The question is this. At which biaxial strain in the (001) plane does the volume per atom of HfTiCN (P4/mmm) reach 10.402 Å³, within 0.030 Å³? Calculations with PBEsol in Quantum ESPRESSO 7.5 will answer it. Runs are possible at -2, -1, 0, +1 and +2 %, and at no other setting.

The first setting is 0 %. It gives 10.767 Å³. So far the result is too high. It is known that stretching a crystal usually gives it more volume. The search therefore moves to -1 %. The value there is 10.595 Å³. A linear estimate from the last two results points to about -2.1 %. We take the closest setting, -2 %, and obtain 10.422 Å³. That value falls within the tolerance, and the search stops here.

The table below lists all runs described above, in the order in which they were made.

| strain (%) | volume per atom (Å³) |
|---|---|
| 0 | 10.767 |
| -1 | 10.595 |
| -2 | 10.422 |